I have 13 crystals that contain strontium to choose from, and I want one with a maximum zone-centre phonon frequency without LO shift of 891.52 cm⁻¹ within 30.00 cm⁻¹. I compute the maximum zone-centre phonon frequency without LO shift for one candidate at a time, with PBEsol in the unnamed code. Before choosing, I collected the bulk modulus of each candidate from earlier calculations, as shown in the following table.

<table>
<tr><th>candidate</th><th>structure</th><th>bulk modulus (GPa)</th></tr>
<tr><td>SrMg2InSn</td><td>I4mm</td><td>41</td></tr>
<tr><td>SrAgAs</td><td>P4_2/mmc</td><td>40</td></tr>
<tr><td>BaSrPCl</td><td>P4/mmm</td><td>40</td></tr>
<tr><td>Sr2MgSb2</td><td>Cmc2_1</td><td>33</td></tr>
<tr><td>SrNbO3</td><td>cubic perovskite</td><td>190</td></tr>
<tr><td>Sr3NiO4</td><td>Pm-3m</td><td>102</td></tr>
<tr><td>Sr2MnInO5F</td><td>Pmmm</td><td>138</td></tr>
<tr><td>SrMgSi</td><td>P-6m2</td><td>38</td></tr>
<tr><td>SrCaHf2O6</td><td>Fm-3m</td><td>172</td></tr>
<tr><td>SrCu2N2</td><td>P2/m</td><td>92</td></tr>
<tr><td>SrCaNb2O6</td><td>Fm-3m</td><td>191</td></tr>
<tr><td>Sr4TaRhO8</td><td>C2/m</td><td>139</td></tr>
<tr><td>SrHfC4</td><td>C2/m</td><td>114</td></tr>
</table>

Among crystals that contain strontium, earlier results show that a higher bulk modulus mostly goes with a higher maximum zone-centre phonon frequency without LO shift. I let this guide which candidate to try.

I started with Sr2MgSb2. Its maximum zone-centre phonon frequency without LO shift comes out as 253.48 cm⁻¹. Since the result is too low, I moved to Sr2MnInO5F, whose bulk modulus is higher at 138 GPa. The result is 841.39 cm⁻¹. From a linear estimate over the last two runs, the bulk modulus should be about 147 GPa. The closest remaining candidate is Sr4TaRhO8 at 139 GPa, which gives 851.05 cm⁻¹. The value is too low. So the next pick is SrCaHf2O6, whose bulk modulus is higher, at 172 GPa. It gives 882.95 cm⁻¹. I therefore ended the search here, since this is the crystal I set out to find.